At what biaxial strain in the (001) plane does TaGa3 (I4/mmm) get a density of 10.801 g/cm³, within 0.020 g/cm³? Calculations with LDA in VASP answer that. Settings other than -1, 0, +1 and +2 % could not be run, so only those values are covered.

I began at +2 % and got 10.484 g/cm³.
The value so far is too low. Since stretching a crystal usually lowers its density, the next setting to try is 0 %, which gave 10.796 g/cm³.
With that, the target is met within tolerance and no further runs are needed.